**Determination of the pressure that gives Al3GaSb4 (Pmm2) a prescribed density**

The aim is to establish the pressure for which the density of Al3GaSb4 (Pmm2) lies within 0.080 g/cm³ of 6.224 g/cm³. To this end, runs at several settings were made with PBEsol in VASP. It should be understood that results can be obtained solely at 0, 2, 4 and 8 GPa.

At 0 GPa, the starting point, the result is 4.755 g/cm³. The value obtained so far is too low. Since pressure raises the density, the next run is made at 4 GPa, which gives 5.971 g/cm³. Since the last result approached the target without reaching it, the setting is moved further on, to 8 GPa, yielding 6.257 g/cm³. This result agrees with the target of 6.224 g/cm³ within the tolerance, and the search ends after three runs. If one interpolates between the runs, the setting for exactly 6.224 g/cm³ is about 7.54 GPa.

A complete list of the runs, arranged in the order in which they were made, is given below.

\begin{tabular}{lr}
\hline
pressure (GPa) & density (g/cm³) \\
\hline
0 & 4.755 \\
4 & 5.971 \\
8 & 6.257 \\
\hline
\end{tabular}